Search for a target bulk modulus among crystals of space group I-4m2

The bulk modulus of 8 crystals of space group I-4m2 is calculated one candidate after another with MACE-MPA-0 in MACE 0.3.16, until one is within 5 GPa of 146 GPa.

The table below lists the formation energy of each candidate, taken from earlier calculations.

```
candidate	formation energy (eV/atom)
LaGa2FePt	-0.60
LaGdSi4	-0.63
HfNbGe2O8	-2.46
ErScP2O8	-3.14
MnCoSb	-0.14
ZrNbGe2O8	-2.42
Si4Pb	0.24
Si2Ge3Pb	0.16
```

The choice was guided by earlier results for crystals of space group I-4m2, in which a higher formation energy mostly comes with a lower bulk modulus.

The search begins with Si2Ge3Pb, which gives 52 GPa.

The value is below the target, and HfNbGe2O8, with a lower formation energy of -2.46 eV/atom, is tried next. It gives 199 GPa.

Because the result is too high, LaGdSi4 is calculated next, as its formation energy of -0.63 eV/atom is higher. It gives 86 GPa.

Too low a value calls for a lower formation energy. The next candidate, ZrNbGe2O8 with -2.42 eV/atom, gives 186 GPa.

Based on the results and the rule used to guide the search, the crystal sought should have a formation energy between -2.42 eV/atom and -0.63 eV/atom. None of the remaining candidates falls within these limits, so the search was stopped. The nearest value came from ZrNbGe2O8 (186 GPa).